The task is to find, among 14 crystals that contain hafnium, a crystal whose formation energy is -1.1328 eV/atom, with a tolerance of 0.1000 eV/atom. Each candidate is calculated in turn using PBEsol in GPAW. The mean atomic mass is already known for every candidate and is listed in the table below.

| candidate | structure | mean atomic mass (u) |
|---|---|---|
| ZrHf2TiSe8 | I-4 | 93.99 |
| HfTi2SiS8 | Pmmm | 46.57 |
| SrHfAl2O6 | Imm2 | 41.61 |
| Zr3HfSe8 | Cmmm | 90.33 |
| SrHfO3 | cubic perovskite | 62.82 |
| HfIn2SiO7 | Cm | 49.84 |
| SrHfTa2O8 | Cm | 63.00 |
| BaNaHfNbO6 | F-43m | 52.77 |
| ZrHf2SiO8 | Pmm2 | 50.36 |
| HfPtS4 | P-4m2 | 83.64 |
| HfMo2Si6 | C222 | 59.88 |
| HfTiSiGeO8 | Imm2 | 37.92 |
| HfCo2Pt2 | I4/mmm | 137.30 |
| Zr2HfTiO8 | I-4 | 44.73 |

Since earlier results for crystals that contain hafnium show the formation energy mostly to be higher when the mean atomic mass is higher, the candidates are chosen with this in mind.

The search begins with SrHfTa2O8, for which the calculation gives -3.0421 eV/atom. As the result lies below the target, the next choice is ZrHf2TiSe8, with a higher mean atomic mass of 93.99 u. It gives -1.0121 eV/atom. From the last two results, a straight line suggests a mean atomic mass of about 92.15 u. The remaining candidate closest to this is Zr3HfSe8 (90.33 u), giving -1.0393 eV/atom. That matches the target, -1.1328 eV/atom, and the search ends here.